This workflow searches 11 crystals of space group I-4 for a formation energy of -0.69 eV/atom, accepting results within 0.04 eV/atom. Each candidate is calculated in turn with PBEsol in Quantum ESPRESSO 7.5.

Values of mean nearest-neighbour distance from earlier calculations are available for all candidates:

| candidate | mean nearest-neighbour distance (Å) |
|---|---|
| SiGeS4 | 2.152 |
| Ca2TiGeN4 | 2.011 |
| AlIn4SbAs4 | 2.571 |
| Mg2SiSnSb4 | 2.668 |
| ZnCu2PbSe4 | 2.431 |
| Zr2SiGeO8 | 1.789 |
| ZnCu2GeSe4 | 2.387 |
| Mg2SiSnAs4 | 2.454 |
| LiZnPS4 | 2.143 |
| Mg2SiSnP4 | 2.356 |
| ScAl2InN4 | 1.958 |

Earlier results for crystals of space group I-4 show that those with a larger mean nearest-neighbour distance mostly have a higher formation energy, and this guides the choice of the next candidate. First, AlIn4SbAs4 is calculated, giving -0.21 eV/atom. Since the value is too high, ZnCu2GeSe4 is tried next because of its smaller mean nearest-neighbour distance of 2.387 Å. Its result is -0.34 eV/atom. A straight line through the last two results puts the target at a mean nearest-neighbour distance of about 1.892 Å. Of the remaining candidates, ScAl2InN4 comes closest (1.958 Å), and it gives -1.15 eV/atom. Linear estimate for the mean nearest-neighbour distance at the target: about 2.202 Å. Nearest remaining candidate: SiGeS4, at 2.152 Å, giving -0.51 eV/atom. Drawing a straight line through the two most recent results points to a mean nearest-neighbour distance near 2.097 Å. We therefore try LiZnPS4 (2.143 Å) and obtain -0.69 eV/atom. The value is close enough to -0.69 eV/atom, so this is the crystal required.